Memo: which of the crystals of space group P3m1 meets the wanted mean nearest-neighbour distance

This memo covers a search through 10 crystals of space group P3m1 for a mean nearest-neighbour distance of 2.5604 Å, with a tolerance of 0.0200 Å. I run SevenNet-0 calculations in SevenNet on one candidate at a time.

I start from the mean atomic mass, which is available for all candidates:

<table>
<tr><th>candidate</th><th>mean atomic mass (u)</th></tr>
<tr><td>TaSiC2</td><td>58.3</td></tr>
<tr><td>MnFe2Pt</td><td>90.4</td></tr>
<tr><td>ScAl2GaN4</td><td>28.1</td></tr>
<tr><td>Zr3CrMo2N6</td><td>50.1</td></tr>
<tr><td>MgNiCu</td><td>48.8</td></tr>
<tr><td>Ti3Ta3Si2C4</td><td>65.9</td></tr>
<tr><td>AlIn3C2O2</td><td>53.4</td></tr>
<tr><td>LuZnCuAs2</td><td>90.7</td></tr>
<tr><td>MgZnO2</td><td>30.4</td></tr>
<tr><td>Zr3Ni2RuSi3</td><td>64.0</td></tr>
</table>

Among crystals of space group P3m1, a higher mean atomic mass has mostly gone with a larger mean nearest-neighbour distance in earlier results, so I chose the next candidate on that basis. I began with MgZnO2. Its mean nearest-neighbour distance comes out as 1.9976 Å. The value lies below the target, which points to a higher mean atomic mass. The next candidate is Zr3Ni2RuSi3, with 64.0 u, and it yields 2.5032 Å. A straight line through the last two results puts the target at a mean atomic mass of about 67.8 u. Of the remaining candidates, Ti3Ta3Si2C4 comes nearest (65.9 u), and it gives 2.2428 Å. This is against the rule of thumb: Ti3Ta3Si2C4 lies further from the target than before. Other factors besides mean atomic mass play a part, so I keep searching. Since the result is below the target, I picked a crystal with a higher mean atomic mass: LuZnCuAs2, at 90.7 u. It gives 2.5562 Å. This crystal meets the criterion, so I stopped after four runs.